# Search for a target minimum direct gap among crystals that contain aluminium

Calculations with rVV10 in VASP 6.6.1, carried out for one candidate at a time, are used to find which of 10 crystals that contain aluminium has a minimum direct gap of 2.6 eV within 0.1 eV.

Each candidate's volume per atom has been determined in earlier calculations. The values are as follows.

```
candidate  structure  volume per atom (Å³)
GaAl3N4        P-43m                11.045
AlGaIn2S4      I-42m                23.884
AlGa2N3           R3                11.567
AlBN2           Amm2                11.075
AlGaS2Br2       Pmm2                23.206
AlS         P6_3/mmc                22.201
ScAl3N4        P-43m                11.713
AlB5N6         P-62m                 9.779
Sc2AlN3           R3                12.831
Al2In2BN5        R3m                11.971
```

The choice of candidates rests on a trend seen in earlier results for crystals that contain aluminium, where a larger volume per atom mostly comes with a smaller minimum direct gap.

1. For the first candidate, AlGa2N3, the calculation gives 2.2 eV.
2. The value lies below the target. The search therefore moves to AlB5N6, with a smaller volume per atom of 9.779 Å³, and obtains 3.8 eV.
3. Joining the two latest results by a straight line gives a volume per atom of roughly 11.120 Å³ for the target. Among those left, AlBN2 (11.075 Å³) is nearest, and its result is 2.6 eV.

This crystal thus meets the target of 2.6 eV within the tolerance and ends the search after three runs.